Selecting from crystals that contain tin by effective hole mass

This section identifies which of 16 crystals that contain tin has an effective hole mass of 1.443 mₑ, within 0.060 mₑ. We calculated candidates one by one with r2SCAN in the unnamed plane-wave code. Before these calculations, the structures were relaxed with PBE. We list below the minimum direct gap of each candidate. The values come from earlier calculations.

```
candidate   structure  minimum direct gap (eV)
MgSnBi2O6          Cm                    3.571
Si3SnO8          Pmm2                    3.871
SnPb6Se7       I4/mmm                    0.391
Ti2SnPbO6      P4/mmm                    1.556
Si6SnC7           R3m                    2.787
Zr3Sn3N8         Imm2                    1.286
TiSnPb2O6        P4mm                    2.506
GeSnTeSe          R3m                    0.534
MoSn2          P6_422                    0.466
Mg4SnO5          R-3m                    1.157
GeSn2Te2Se       P3m1                    0.503
TaSn2SbO6        I4/m                    1.393
Ba2ZrSnO6      P4/mmm                    2.992
SrTi2SnO6         R32                    1.555
Si7Ge8Sn           Cm                    0.690
SnC               R3m                    0.906
```

Among crystals that contain tin, a larger minimum direct gap mostly goes with a larger effective hole mass, according to earlier results. This trend guided the search.

1. We began with Si7Ge8Sn, which gives 0.138 mₑ.
2. To raise the result, we chose MgSnBi2O6, whose minimum direct gap is larger (3.571 eV). This gives 1.596 mₑ.
3. The linear estimate for the minimum direct gap is 3.269 eV. Among those left, Ba2ZrSnO6 is closest, at 2.992 eV. Its value is 1.447 mₑ.

Its value matches 1.443 mₑ within the tolerance, so this crystal is the one we looked for.